The question is which of 14 crystals of two elements reaches a maximum zone-centre phonon frequency without LO shift of 392.07 cm⁻¹, with a tolerance of 30.00 cm⁻¹. r2SCAN calculations in VASP test one candidate at a time.

The following values of volume per atom for the candidates come from earlier calculations.

```
candidate    structure  volume per atom (Å³)
SrTe         rock salt                  37.8
AgSn         CsCl type                  22.1
MgCu         CsCl type                  15.1
TiPt         CsCl type                  15.8
YSi2            P6/mmm                  19.1
Ti2N            rutile                  12.3
HfAl           WC type                  19.4
MgCu2      cubic Laves                  14.0
AcH2          fluorite                  17.2
V2N          CdI2 type                  10.5
VO2             rutile                   9.8
SmH2          fluorite                  14.2
CoW          CsCl type                  13.5
YIr          CsCl type                  20.0
```

For crystals of two elements, earlier results show that the maximum zone-centre phonon frequency without LO shift is mostly lower when the volume per atom is larger, so the next candidate is chosen with that in mind.

AcH2 comes first. Its maximum zone-centre phonon frequency without LO shift is 941.66 cm⁻¹.

That is too high, so a crystal with a larger volume per atom comes next: SrTe, with 37.8 Å³. It gives 116.83 cm⁻¹.

Since the value is too low, AgSn follows, with its smaller volume per atom of 22.1 Å³. The result is 73.86 cm⁻¹.

AgSn goes the wrong way, which shows that volume per atom is not all that matters. The search continues from here. Since the value is too low, HfAl follows, with its smaller volume per atom of 19.4 Å³. The result is 305.14 cm⁻¹.

Linear estimate from the last two results: a volume per atom of about 18.4 Å³. The closest remaining candidate is YSi2, at 19.1 Å³, giving 404.17 cm⁻¹.

This crystal is the one that was looked for, so the search ends here.